One by one, 12 crystals that contain cobalt are calculated with WC in Quantum ESPRESSO, with the goal of finding a density of states near the Fermi level of 1.186 states/eV per atom within 0.040 states/eV per atom. We start from the mean atomic mass of the candidates, which is known and listed here.

```
candidate             mean atomic mass (u)
Al2Co (antifluorite)                 37.63
CoPt (CsCl type)                    127.01
AlCo (CsCl type)                     42.96
ZrCo2 (cubic Laves)                  69.70
AlCoNiIr (F-43m)                     84.21
CoNi2 (CdI2 type)                    58.77
CoMo2 (fluorite)                     83.61
MnCoRuSi (F-43m)                     60.76
CoSi (CsCl type)                     43.51
CoNiPdRu (Pmmm)                      81.28
FeCo3 (Cu3Au type)                   58.16
CoAuAs2 (P-3m1)                     101.44
```

Earlier results give a useful pointer here: among crystals that contain cobalt, those with a higher mean atomic mass tend, in most cases, to have a higher density of states near the Fermi level as well.

Starting with CoMo2, we obtain a density of states near the Fermi level of 1.302 states/eV per atom. This is too high, so a crystal with a lower mean atomic mass is chosen next: CoNiPdRu, with a mean atomic mass of 81.28 u. It gives 1.459 states/eV per atom. The value for CoNiPdRu went away from the target rather than toward it. Clearly the mean atomic mass is not the whole story, and the search continues. As the value is too high, the next candidate should have a lower mean atomic mass. For MnCoRuSi, with 60.76 u, the calculation gives 0.520 states/eV per atom. Fitting a straight line to the last two results places the target at a mean atomic mass of about 75.31 u. Among those left, ZrCo2 with 69.70 u comes closest, and the calculation returns 1.225 states/eV per atom. The search thus ends with this crystal, which matches the target of 1.186 states/eV per atom within the tolerance. In total it took four runs.